Which of 10 crystals of space group Pm has a minimum direct gap of 0.9 eV, within 0.1 eV? We calculate the minimum direct gap for one candidate at a time. Each run uses PBE in SIESTA. Previous calculations provide the volume per atom for all candidates. They are listed in the following table.

| candidate | volume per atom (Å³) |
|---|---|
| LiAgCO3 | 12.235 |
| Ge5SnN8 | 13.556 |
| Si5GeSn2 | 24.657 |
| Ge2SnN4 | 14.168 |
| MgZn3SeS3 | 22.198 |
| MgCd3SeS3 | 26.451 |
| MgHg3SeS3 | 27.119 |
| Al2BAsN4 | 9.872 |
| Al2Ga2AsP3 | 21.834 |
| CaZn3O4 | 13.554 |

Among crystals of space group Pm, a larger volume per atom mostly goes with a smaller minimum direct gap. This is known from earlier results. It guides the choice of candidates. First comes MgZn3SeS3. The calculated minimum direct gap is 2.0 eV. We are above the target. Next is MgHg3SeS3, with a larger volume per atom of 27.119 Å³. Its result is 0.2 eV. By a straight line through the last two results, we need a volume per atom of about 25.205 Å³. Si5GeSn2 has 24.657 Å³, the nearest value left. Its result is 0.4 eV. The search ends here without a match. Based on the results so far and the rule that guided the search, the wanted crystal should have a volume per atom between 22.198 Å³ and 24.657 Å³. None of the untried candidates has a volume per atom in that range. The closest result was that of Si5GeSn2, with 0.4 eV. The search took three runs in total.